How the pressure controls the density of TaNbS5 (Amm2)

The task is to find the pressure at which TaNbS5 (Amm2) has a density of 4.225 g/cm³, to within 0.020 g/cm³, using calculations with PET-OMat-S in UPET 0.3.1. The calculations in this exercise can only be run at the following settings: 0, 1.5, 3 and 6 GPa.

As a starting point we take 6 GPa, and the result is 4.494 g/cm³.

Our current result is too high, and we know that pressure raises the density. This tells us which side of the range to search, and the next run, with 3 GPa, gives 4.329 g/cm³.

A linear estimate from the last two runs puts the target at roughly 1.1 GPa. The nearest setting available is 1.5 GPa, which gives 4.233 g/cm³.

This lies within the tolerance of the target, so the search ends here.